**Adjusting the pressure to set the band gap of Al2AsP (Cm)**

To find the pressure for which the band gap of Al2AsP (Cm) equals 1.671 eV within 0.006 eV, we run a series of r2SCAN calculations in VASP. The geometries were taken from an earlier relaxation carried out with PBEsol. The calculations are limited to a fixed set of settings, namely 0, 1.5, 3 and 6 GPa.

At 0 GPa, the starting point, the result is 1.785 eV.

Next came 1.5 GPa, which gave 1.754 eV. It was chosen because the first run, made at the outermost setting, had produced a value that was too high, leaving only the settings on one side.

A linear estimate from the last two results puts the target near 5.5 GPa. We therefore run at 6 GPa, the closest available setting, and obtain 1.667 eV.

The result falls within the tolerance, which completes the search in three runs.